For AlGe2SbTe5 (P3m1), we look for the pressure at which the lattice parameter a equals 4.184 Å within a tolerance of 0.002 Å. The answer is found by running rev-vdW-DF2 calculations in Quantum ESPRESSO at several settings. The settings available for runs are 0, 0.5, 1 and 1.5 GPa, and each run uses exactly one of them.

Starting at 0.5 GPa, the value obtained is 4.171 Å. The value so far was too low, and since pressure usually shortens the lattice parameters, the search moved to 0 GPa, which gave 4.183 Å. This is within the tolerance of the target, so the search ended here after two runs.